Finding the biaxial strain in the (10-10) plane that gives Ti2O3 (R-3c) a desired volume per atom

Using MACE 0.3.16 with MACE-MPA-0, we looked for the biaxial strain in the (10-10) plane at which Ti2O3 (R-3c) attains a volume per atom of 10.635 Å³, accepting results within 0.005 Å³. Runs are available at -0.5, 0, +0.5 and +1 % and at no other settings.

Beginning at 0 %, we find 10.559 Å³. The value so far is too low. Since stretching a crystal usually gives it more volume, the next run moved to +0.5 %, which gave 10.594 Å³.

From a straight line through the last pair of results, the target should be reached near +1.09 %. The nearest setting available to us is +1 %, and it yields 10.633 Å³. That result lies within the tolerance, and no further runs were needed. The search took three runs in total.